To find which of 10 point defects in crystals that contain tin reaches a maximum gap near the Fermi level of 1.08 eV (within 0.07 eV), I ran PBEsol in VASP 6.6.1 on one candidate after another.

I collected the distance to the site's neighbours of the candidates from earlier calculations in this table:

| candidate | crystal structure | defect | mean distance to neighbours (Å) |
|---|---|---|---|
| MgCdSn2O6 | R3 | Tl-doped, cell of 40 atoms | 2.394 |
| SnSeS | – | 25% Cl, sheet | 2.785 |
| MgSnO3 | R32 | 25% Ga | 2.029 |
| CsRbSnI6 | F-43m | Hf-doped, cell of 36 atoms | 2.826 |
| GeSnSe4 | I-4 | 20% Al | 2.406 |
| Ba2ZrSnO6 | P4/mmm | P-doped, cell of 40 atoms | 2.381 |
| Ge2SnN4 | P2_1/m | Sb-doped, cell of 42 atoms | 2.034 |
| CdSi2SnO7 | C2 | In-doped, cell of 33 atoms | 2.030 |
| Sn4TeS7 | R3m | In-doped, cell of 24 atoms | 2.629 |
| Si2Ge3SnN8 | R3m | Al-doped, cell of 28 atoms | 2.011 |

Among point defects in crystals that contain tin, a larger distance to the site's neighbours has mostly gone with a smaller maximum gap near the Fermi level in earlier results. I relied on that when picking candidates. I started with In-doped Sn4TeS7, which gives 0.33 eV. To bring the value up, Tl-doped MgCdSn2O6 is chosen for its smaller distance to the site's neighbours (2.394 Å). Result: 1.28 eV. A straight line through the last two results puts the target at a distance to the site's neighbours of about 2.443 Å. Of the candidates left, GeSnSe4 with 20% Al comes nearest with 2.406 Å, and it gives 1.08 eV. So this is the crystal I was looking for.